At which biaxial strain in the (010) plane does the minimum direct gap of GaAlP2 (Cm) reach 1.617 eV, within 0.010 eV? This is determined here through PBE calculations in VASP. Only the settings 0, +1, +2 and +3 % are accessible to the calculations.

The run at +2 % returns 1.554 eV.

This is too low. As a single run does not show which direction to take, a second run is made at +3 %. It gives 1.451 eV.

The straight line through the previous two results meets the target at about +1.4 %. Taking the nearest available setting, +1 %, the value obtained is 1.622 eV.

With this result inside the tolerance, the search stops.